Calculations with PBEsol in ABINIT were used to find the pressure at which the maximum zone-centre phonon frequency without LO shift of BaIBr (half-Heusler) is 138.75 cm⁻¹, within 2.00 cm⁻¹. The setting can only take the values 0, 2, 4 and 8 GPa.

I began at 4 GPa and got 120.51 cm⁻¹. Below the target, and one run cannot tell which way to move. At 2 GPa: 108.96 cm⁻¹. A straight line through the last two runs hits the target at about 7.2 GPa. The nearest available setting is 8 GPa, which gives 139.47 cm⁻¹. This meets the target within the tolerance. Total: three runs.